For SiC (R3m), the density depends on the biaxial strain in the (0001) plane. The search seeks a density of 3.195 g/cm³, within 0.004 g/cm³. The calculations use VASP 6.6.1 with r2SCAN. The possible settings are 0, +0.5, +1 and +1.5 %. Values between them were not calculated.

A first calculation at 0 % yields 3.225 g/cm³.

So far the value was too high. The search moved to +1 % because stretching a crystal usually lowers its density. This run gave 3.166 g/cm³.

By a linear estimate, the target lies at about +0.51 %. The run is made at +0.5 %, the nearest possible setting. It yields 3.195 g/cm³.

This is within the tolerance, and the search ended.